## Finding the pressure that gives CsYTi2O6 (P4/mmm) the wanted lattice parameter c

At which pressure does the lattice parameter c of CsYTi2O6 (P4/mmm) reach 7.74 Å, within 0.01 Å? To answer this, we ran MACE-MPA-0 calculations in MACE 0.3.16. The available runs cover 0, 2.5, 5, 7.5 and 10 GPa, and nothing in between or beyond.

At 2.5 GPa, the first result is 7.82 Å. So far the result is too high. We know that pressure usually shortens the lattice parameters, so the search moves to 5 GPa. That run gives 7.79 Å.

Drawing a straight line through the last two results puts the target near 9.2 GPa. The nearest setting we can use is 10 GPa, with a result of 7.74 Å. That is within the tolerance, so the search stops here.